For Sb4Te3Se3 (C2/m), we vary the biaxial strain in the (001) plane and calculate the in-plane stress with PBEsol in VASP 6.6.1 until it meets 1.54 GPa, within 0.20 GPa. The search is limited to the settings -2, -1, +1 and +2 %.

The first run, at −2 %, gives −1.60 GPa. The value so far is too low. Since more stretching needs more tensile stress, the search moves to −1 %, which gives −0.78 GPa.

From a linear estimate on the last two points, the target lies at about +1.8 %. The run at the nearest setting, +2 %, gives 1.44 GPa. That is within the tolerance, which ends the search after three runs.